The task was to find the pressure at which the lattice parameter a of MgZn2O3 (P3m1) reached 3.2114 Å, within 0.0050 Å. This was answered with calculations using PBE in GPAW 26.7.0. The available settings were 0, 4, 8, 12 and 16 GPa, and no runs were made at other values.

The first run, at 12 GPa, gave 3.1839 Å. Because pressure usually shortens the lattice parameters, a value that was too low pointed towards 4 GPa. The run at 4 GPa gave 3.2373 Å.

The last two runs, joined by a straight line, pointed to about 7.9 GPa. The next run was therefore made at 8 GPa, the nearest available setting, and gave 3.2091 Å. This was close enough to the target, and we stopped the search at that point.